The task is to find, among 12 crystals of space group C2/m, one whose band gap is 0.78 eV to within 0.10 eV. Each candidate is calculated in turn with LDA in Quantum ESPRESSO. Before starting, it helps to look at what is already known. The formation energy of each candidate has been calculated before and is given below.

| candidate | formation energy (eV/atom) |
|---|---|
| Ti4ZnPt | -0.4517 |
| TiIr3O8 | -1.6993 |
| LiNbO3 | -2.8506 |
| Sc2InN3 | -1.5313 |
| CoSi | -0.6506 |
| SiGe4 | 0.0066 |
| Sc2AlN3 | -2.0042 |
| K2ICl | -1.9224 |
| Li2TaBiN4 | -0.4689 |
| Sc2BN3 | -1.2369 |
| Sc2GaN3 | -1.6328 |
| Sr2ZrHfS4O2 | -2.5246 |

The search is guided by a trend seen in earlier results for crystals of space group C2/m, where a higher formation energy mostly goes with a smaller band gap.

We start with Li2TaBiN4. Its band gap is 0.00 eV. To bring the result up, we pick a crystal with a lower formation energy, namely Sc2BN3 at -1.2369 eV/atom. The calculation gives 0.00 eV. Too low. We therefore choose TiIr3O8, with a lower formation energy of -1.6993 eV/atom, and obtain 0.00 eV. Since we are below the target, we move to a lower formation energy. The candidate is Sc2AlN3 (-2.0042 eV/atom), and it gives 0.18 eV. We fell short, so next comes Sr2ZrHfS4O2, whose formation energy of -2.5246 eV/atom is lower. Its result is 0.79 eV. So this crystal fits the target within the tolerance, and we stop here.